The task is to identify which of 15 crystals of space group P-31m that contain oxygen has an elastic constant C11 within 4.00 GPa of 272.63 GPa, calculating the elastic constant C11 with MACE-MPA-0 in MACE for one candidate at a time.

For each candidate, the mean nearest-neighbour distance is known from earlier calculations:

```
candidate    mean nearest-neighbour distance (Å)
LiAlPb2O6                                  2.044
Al5GaAg6O12                                1.997
PbSb2O6                                    2.088
LiInPb2O6                                  2.144
LiGaPb2O6                                  2.087
HgAs2O6                                    1.930
BaNb2O6                                    2.102
MnP2O6                                     1.783
SrCaSb4O12                                 2.073
ScAl5Ag6O12                                2.003
LiScPb2O6                                  2.104
PbAs2O6                                    1.954
Ti6NO2                                     2.078
CdAs2O6                                    1.921
CaPbSb4O12                                 2.075
```

For crystals of space group P-31m that contain oxygen, earlier results indicate that the elastic constant C11 is mostly lower where the mean nearest-neighbour distance is larger. The choice of candidates follows this trend.

The search begins with LiInPb2O6, which gives 215.93 GPa. Below target, so the search moves to LiAlPb2O6, with a smaller mean nearest-neighbour distance (2.044 Å), and obtains 243.69 GPa. The last two results, on a straight line, place the target near a mean nearest-neighbour distance of 1.940 Å. We take HgAs2O6, the closest of the rest at 1.930 Å, and obtain 272.36 GPa. With this result the crystal in question is found, after three runs.